Problem: 13 crystals of space group R32 are candidates for a band gap of 1.7 eV, within 0.2 eV. We calculate them one by one with AM05 in Quantum ESPRESSO 7.5. All crystal structures had first been relaxed with PBEsol. The table below lists the mean atomic mass of each candidate, known in advance.

```
candidate,mean atomic mass (u)
BaTiAl2O6,33.5
LiBe2BO3F2,13.5
LaYAl2O6,37.8
YAl2InO6,35.4
BaHfAl2O6,46.6
BaAl2SnO6,40.6
MnZnO3,33.7
KBe2BO3F2,17.1
CsBe2BO3F2,27.5
YAl2GaO6,30.9
BaZrAl2O6,37.9
Ag5As,102.4
RbBe2BO3F2,22.3
```

Earlier results for crystals of space group R32 show that a higher mean atomic mass mostly goes with a smaller band gap. This guides the choice. First, MnZnO3. Its band gap comes out as 1.1 eV. Too low, so the next pick has a lower mean atomic mass: CsBe2BO3F2, 27.5 u, giving 6.3 eV. A straight line through the last two results puts the target at a mean atomic mass of about 33.0 u. Of the crystals left, BaTiAl2O6 comes nearest (33.5 u), and it gives 1.6 eV. The search ends here: this crystal is the one sought, after three runs.